To find at which biaxial strain in the (10-10) plane the density of Ni4Si3Ge (R3) comes to 6.86 g/cm³, within 0.02 g/cm³, we ran calculations with PBE in VASP. The available settings are limited to -3, -1.5, 0, +1.5 and +3 %, and no runs are possible between or beyond them.

The first run, at 0 %, gives 6.79 g/cm³. With the result too low, the choice of the next setting follows from the fact that stretching a crystal usually lowers its density. Running -3 % gives 6.93 g/cm³. From the last two runs, a linear estimate places the target near -1.5 %. The run at -1.5 %, the nearest available setting, gives 6.87 g/cm³. That result is close enough to 6.86 g/cm³, and the search stops.

A complete record of the runs, kept in the order in which they were made, is given below.

```
strain (%)  density (g/cm³)
0                      6.79
-3                     6.93
-1.5                   6.87
```